# Share of Ba replaced by Sr as a handle on the formation energy of BaSi2 (P4_332)

Task: find the share of Ba replaced by Sr at which the formation energy of BaSi2 (P4_332) reaches -0.421 eV/atom, within 0.001 eV/atom. Each trial is a PET-MAD-S 1.6 calculation in UPET. For this exercise, the available settings are limited to 0, 25, 50, 75 and 100 %.

We start at 0 % and obtain -0.439 eV/atom.

Since the starting setting was an extreme one and its result came out too low, the search can only move in one direction. Trying 50 % gives -0.427 eV/atom.

From a linear estimate based on the last two runs, the target lies near 75 %. The closest setting we can use is 75 %, giving -0.422 eV/atom.

The target of -0.421 eV/atom is now met within the tolerance, and the search is complete.